At what pressure does the lattice parameter c of MoSiC2 (P3m1) come to 10.99 Å within 0.01 Å? I determined this with r2SCAN calculations in the unnamed plane-wave code. The available runs cover 0, 4, 8, 12 and 16 GPa and nothing in between.

Starting at 12 GPa, I obtain 10.85 Å. At this point the value was too low, and it is known that pressure usually shortens the lattice parameters. Following that, I tried 8 GPa, which gave 10.89 Å. A straight line through the last two runs reaches the target at about -2.0 GPa. The nearest setting available is 0 GPa, which gives 10.99 Å. That is within the tolerance, so I ended the search here after three runs.